I searched 12 crystals of space group P3m1 for an effective electron mass of 0.201 mₑ, with a tolerance of 0.008 mₑ, calculating one candidate at a time with SCAN in GPAW.

The table below lists the minimum direct gap of every candidate, as known from earlier calculations.

| candidate | minimum direct gap (eV) |
|---|---|
| Zn2Cd2SeS3 | 1.6 |
| Zn2TeSe | 0.9 |
| Zn2TeS | 0.7 |
| GaBP2 | 1.3 |
| Si3Ge | 1.0 |
| GaInN2 | 0.6 |
| Al2SbAs | 0.7 |
| InBN2 | 1.2 |
| Al3AsP2 | 2.9 |
| GaAlN2 | 3.3 |
| Zn2Be2SeS3 | 2.8 |
| ScInN2 | 1.7 |

Earlier results for crystals of space group P3m1 suggest that the effective electron mass is mostly larger when the minimum direct gap is larger. That guided my choice. First I calculated Al2SbAs and got 0.129 mₑ. That is too low. The next candidate has a larger minimum direct gap. It is GaBP2, at 1.3 eV, and it gives 0.317 mₑ. A linear estimate from the last two results gives a minimum direct gap of roughly 0.9 eV, so I went with Zn2TeSe (0.9 eV), the closest left, and got 0.125 mₑ. The straight line through the last two points hits the target around a minimum direct gap of 1.1 eV. InBN2 is closest among the rest, with 1.2 eV, and gives 0.198 mₑ. That matches 0.201 mₑ, so this is the crystal I was after, found in four runs.